### The transverse speed of sound of crystals of space group P4mm and the closest match to a target

The task is to find, among 11 crystals of space group P4mm, one with a transverse speed of sound of 2.330 km/s within 0.040 km/s. Candidates are calculated one by one with SevenNet-0 in SevenNet 0.13.0.

The mean atomic mass of the candidates, known in advance, is listed below.

\begin{tabular}{lr}
\hline
candidate & mean atomic mass (u) \\
\hline
Co3Ni3Cu2 & 60 \\
TaAlCoNi & 81 \\
Al5CoNi3Cu & 43 \\
Fe2Co3Cu2Pt7 & 127 \\
Sr2ZrPbO6 & 57 \\
Nb2Cr2CN & 53 \\
Co2Ni3Cu3 & 61 \\
NiAgRu2 & 92 \\
Sr2TiPbO6 & 53 \\
Al3CoNiPt & 66 \\
La2SnPbO2 & 106 \\
\hline
\end{tabular}

The search is guided by a trend seen in earlier results for crystals of space group P4mm: where the mean atomic mass is higher, the transverse speed of sound is mostly lower. Starting with Co3Ni3Cu2, the result is 2.457 km/s. To lower the result, a crystal with a higher mean atomic mass is taken: Al3CoNiPt (66 u). Its result is 1.777 km/s. A linear estimate from the last two results points to a mean atomic mass of about 61 u. The closest remaining candidate is Co2Ni3Cu3, at 61 u, which gives 2.353 km/s. Its result meets the target of 2.330 km/s within the tolerance, and the search among the crystals ends.